This search looks for the thickness of a film with (001) faces at which the electron affinity of Na2S (Pnma) equals 1.37 eV within 0.03 eV. Each run is a PBE+D4 calculation in CP2K. Before these calculations, I relaxed the crystal structures with PBEsol. The available settings are 4.2, 8.3, 12.5 and 16.6 Å. I cannot run the calculation at any other value.

I start at 8.3 Å, which gives 1.91 eV. The value is above the target. With a single run I cannot tell which direction lowers it, so I try 16.6 Å next and get 2.02 eV. The direction was wrong, so the next run is at 4.2 Å, on the other side. It yields 1.37 eV. That is within the tolerance, so the search stops here.

The following table gives the complete sequence of runs, in the order I ran them.

```
thickness (Å)  electron affinity (eV)
8.3                              1.91
16.6                             2.02
4.2                              1.37
```